To find out at which pressure the mean nearest-neighbour distance of Ni6Cu2PdSn3 (P-3m1) equals 2.5150 Å within 0.0010 Å, a series of PBEsol runs was made in SIESTA. The available runs cover 0, 1.5, 3, 4.5 and 6 GPa, and nothing in between or beyond.

The first run, at 0 GPa, gives 2.5263 Å.

So far the result is too high. We know that pressure usually brings the atoms closer together, so the search moves to 1.5 GPa. That run gives 2.5204 Å.

The last two points, joined by a straight line, hit the target at about 2.9 GPa. At 3 GPa, the nearest setting on offer, the result is 2.5149 Å.

That is within the tolerance, so the search stops here.